In this section I try to find which of 8 films that contain aluminium has a band gap of 1.775 eV to within 0.070 eV, calculating the band gap of one candidate after another with PBEsol in Quantum ESPRESSO.

Earlier calculations provide the mean nearest-neighbour distance of all the candidates, and these values are collected in the following table.

<table>
<tr><th>candidate</th><th>crystal structure</th><th>film</th><th>mean nearest-neighbour distance (Å)</th></tr>
<tr><td>LaAl4Co(001)</td><td>Pmma</td><td>20.8 Å</td><td>2.5379</td></tr>
<tr><td>ScAlInN3(11-20)</td><td>P3m1</td><td>6.2 Å</td><td>2.0105</td></tr>
<tr><td>Sc2Al5Ga3N10(11-20)</td><td>–</td><td>8 Å, Sc at the surface</td><td>1.8838</td></tr>
<tr><td>NaAlGe(100)</td><td>P4/nmm</td><td>10.4 Å</td><td>2.7417</td></tr>
<tr><td>AlInO3(10-10)</td><td>P6_3/mmc</td><td>11.3 Å</td><td>1.9123</td></tr>
<tr><td>AlGa2As2N(100)</td><td>Imm2</td><td>3.7 Å</td><td>2.1335</td></tr>
<tr><td>TiAl(110)</td><td>Pmmm</td><td>4.7 Å</td><td>2.6707</td></tr>
<tr><td>Al2CoNi(110)</td><td>P4/mmm</td><td>8.0 Å</td><td>2.4162</td></tr>
</table>

Since earlier results for films that contain aluminium show that a larger mean nearest-neighbour distance generally comes with a smaller band gap, this was used as a guide in the search.

I started with AlGa2As2N(100), and its band gap comes out as 0.378 eV. This is too low, so the next candidate should have a smaller mean nearest-neighbour distance: Sc2Al5Ga3N10(11-20), with a mean nearest-neighbour distance of 1.8838 Å, which gives 2.320 eV. A linear estimate from the last two results places the target near a mean nearest-neighbour distance of 1.9539 Å. Among the candidates left, AlInO3(10-10) is closest at 1.9123 Å, and its result is 1.342 eV. This brings the search to an end without a result. The computed values and the rule behind the search point to a mean nearest-neighbour distance from 1.8838 Å to 1.9123 Å for the crystal we want, and the list of untried candidates contains nothing in that window. The closest we came was AlInO3(10-10), at 1.342 eV.